I looked for the pressure at which the density of GaCo (CsCl type) hits 9.712 g/cm³ (tolerance 0.040 g/cm³), using r2SCAN in the unnamed code. Runs are only available at 0, 5, 10, 15 and 20 GPa.

At 0 GPa the result is 9.286 g/cm³. So far the result is too low. Because pressure raises the density, the setting moves to 10 GPa, which gives 9.710 g/cm³. This is within the tolerance, and the search is done.